**The biaxial strain in the (10-10) plane that gives ZnAlAsS (R3m) a chosen density**

At which biaxial strain in the (10-10) plane does ZnAlAsS (R3m) have a density of 3.78 g/cm³, to within 0.01 g/cm³? We address this with r2SCAN calculations in the unnamed code. Runs were possible only at the settings 0, +1, +2 and +3 %.

At +3 %, the calculation yields 3.74 g/cm³.

The value obtained so far is too low. Since stretching a crystal usually lowers its density, the search moves to +1 %. This run gives 3.84 g/cm³.

By a linear estimate, the target lies at roughly +2.2 %. The run is made at +2 %, the nearest available setting. It returns 3.79 g/cm³.

The result is within the tolerance. No further runs are needed.